Finding the share of As replaced by P that gives AlGaIn2As4 (P-42m) its target lattice parameter c

This part of the work searches over share of As replaced by P for AlGaIn2As4 (P-42m) until its lattice parameter c matches 5.85 Å to within 0.01 Å, using PET-OMat-S+D3(BJ) calculations in UPET 0.3.1. For now, the set of settings we can run is limited to 0, 25, 50, 75 and 100 %.

We started at 100 % and got 5.69 Å. A value that is too low from the very end of the range narrows things down to one side. Our next run therefore used 50 %, and it returned 5.80 Å. A straight line through the last two runs reaches the target at about 27 %. The nearest setting we can use is 25 %, which gives 5.86 Å. This meets the target of 5.85 Å within the tolerance, and the search is finished.